Which of 10 crystals that contain magnesium has a density of 2.2 g/cm³, within 0.1 g/cm³? To find out, the density is calculated for one candidate at a time with AM05 in VASP 6.6.1.

Each candidate's mean atomic mass, known beforehand, appears in the table that follows.

| candidate | structure | mean atomic mass (u) |
|---|---|---|
| BaMgSi | P4/nmm | 63 |
| Mg3CdO4 | Pm-3m | 31 |
| Ba2MgWS6 | Fm-3m | 68 |
| MgZnSe2 | P4/mmm | 62 |
| Mg3As2 | P-3m1 | 45 |
| Ba2MgWO6 | Fm-3m | 58 |
| LiMg7 | P-6m2 | 22 |
| Mg2C3 | Pnnm | 17 |
| MgCu2SnS4 | P-3m1 | 50 |
| MgCuO2 | P-6m2 | 30 |

In earlier results for crystals that contain magnesium, a higher mean atomic mass has mostly been accompanied by a higher density. We use this trend to decide which of the candidates to examine.

1. For the first candidate, MgZnSe2, the density is found to be 5.3 g/cm³.
2. Since the value lies above the target, we turn to a crystal with a lower mean atomic mass, namely MgCuO2 with 30 u, and obtain 4.6 g/cm³.
3. Being above the target, the result points toward a lower mean atomic mass, so we calculate Mg2C3 (17 u) and find 2.2 g/cm³.

This crystal is therefore the one the search was looking for.